**The electron affinity of films that contain oxygen and the choice of a crystal**

The search covers 10 films that contain oxygen, with an electron affinity of 4.210 eV, within 0.200 eV, as the aim. One candidate at a time is calculated with LDA in VASP 6.6.1. Earlier calculations supply the band gap of the candidates, which the table below collects.

| candidate | crystal structure | film | band gap (eV) |
|---|---|---|---|
| BaBiClO2(100) | Cmcm | 11.6 Å | 1.81 |
| Hf3Ti2O10(100) | – | 9 Å, Ti at the surface | 1.52 |
| GeO2(100) | rutile | 4.4 Å | 2.62 |
| ZnSnO3(001) | C2/m | 11.6 Å | 1.71 |
| ZrTiO4(010) | Pc | 9.8 Å | 3.58 |
| Na2SO4(010) | Fddd | 9.5 Å | 4.72 |
| HfGeO4(100) | Cmmm | 9.7 Å | 0.77 |
| ScAlO3(11-20) | R3c | 10.1 Å | 3.89 |
| HfO2(001) | rutile | 4.8 Å | 2.47 |
| Sr2HfTiO6(100) | I4/m | 11.1 Å | 3.03 |

Among films that contain oxygen, a larger band gap has mostly come with a smaller electron affinity in earlier results, which guides the selection.

First, GeO2(100) is calculated, giving 6.266 eV. Since the result lies above the target, the next candidate should have a larger band gap. The choice is ScAlO3(11-20) (3.89 eV), giving 3.052 eV. A linear estimate from the last two results places the target near a band gap of 3.43 eV. The closest remaining candidate is ZrTiO4(010) (3.58 eV), which gives 4.325 eV. This crystal matches the target, and the search ends here.